# Picking out one of the crystals of three elements by its shear modulus

Here 9 crystals of three elements are screened for a shear modulus of 64.5 GPa, with a tolerance of 2.0 GPa, by calculating one candidate after the other with PET-OMat-S+D3(BJ) in UPET.

Here are the values of mean nearest-neighbour distance for the candidates, all from earlier calculations:

| candidate | structure | mean nearest-neighbour distance (Å) |
|---|---|---|
| GaIn2Sb3 | P3m1 | 2.7448 |
| WMo3S8 | P-6m2 | 2.3998 |
| CrAsO4 | Cmcm | 1.7599 |
| Ge2SiN4 | P2_1/m | 1.7794 |
| Zr3Si3N8 | Imm2 | 1.8127 |
| Cd2TeS | P-4m2 | 2.6330 |
| HfTiS4 | P-3m1 | 2.4786 |
| Cd2PI | R3m | 2.6056 |
| Hg4Te3Se | P3m1 | 2.7772 |

Since earlier results for crystals of three elements show that a larger mean nearest-neighbour distance mostly comes with a lower shear modulus, that relation is used to decide which candidate to try.

1. First up is HfTiS4, with a result of 29.3 GPa.
2. That is too low, so the next candidate should have a mean nearest-neighbour distance that is smaller: Zr3Si3N8, with 1.8127 Å. It gives 58.4 GPa.
3. The value falls short, so the next choice is CrAsO4, whose mean nearest-neighbour distance of 1.7599 Å is smaller. Its result is 64.5 GPa.

That matches the target of 64.5 GPa, and the search ends after three runs.